# Matching a target change in volume per atom within a set of point defects in crystals that contain tungsten

Goal: a change in volume per atom of 6.87 %, within 0.30 %. Candidates: 10 point defects in crystals that contain tungsten. Method: PBE+D3(BJ) in VASP, one candidate per run. We already know the distance to the site's neighbours of every candidate from earlier calculations. Here they are.

```
candidate  crystal structure                      defect  mean distance to neighbours (Å)
WTeSe                   P3m1                      25% Bi                             2.96
W3MoSeS7                P3m1  Br-doped, cell of 48 atoms                             2.64
W3MoSe4S4                 Cm                    12.5% Cl                             2.51
W2Se3S                  P3m1                      25% Bi                             2.97
WMo2SeS5                P3m1   V-doped, cell of 36 atoms                             2.36
W4Se3S5                   Cm                      25% Sb                             2.68
WMoSeS3                   Pm  Br-doped, cell of 24 atoms                             2.63
TaWSe4                 P-6m2  As-doped, cell of 24 atoms                             2.55
NbWSe2S2                  Pm                    12.5% As                             2.56
WMo3Te8                   Pm                    12.5% Sb                             2.82
```

In point defects in crystals that contain tungsten, distance to the site's neighbours and change in volume per atom mostly rise together: a larger distance to the site's neighbours goes with a larger change in volume per atom. Earlier results show this, and we use it here.

We calculate As-doped TaWSe4 first. It gives -0.76 %. Below the target. Next candidate: W2Se3S with 25% Bi, with a larger distance to the site's neighbours of 2.97 Å. Result: 6.71 %. That matches the target. The search stops here.